### Biaxial strain in the (001) plane as a control on the density of Zr2HfNb2N5 (Immm)

The aim is to find the biaxial strain in the (001) plane at which Zr2HfNb2N5 (Immm) attains a density of 8.723 g/cm³, to within 0.020 g/cm³. Calculations with PET-OMat-S in UPET provide the answer. We restrict the runs to 0, +1, +2 and +3 %, and no intermediate settings are computed.

The search starts at 0 %, where the result is 8.825 g/cm³. The value so far is too high. Since stretching a crystal usually lowers its density, the search moves to +2 %, which gives 8.627 g/cm³.

From the last two runs, a linear estimate gives about +1.0 %. The nearest setting we can use is +1 %, which yields 8.728 g/cm³. This is within the tolerance of the target value, so the search ends.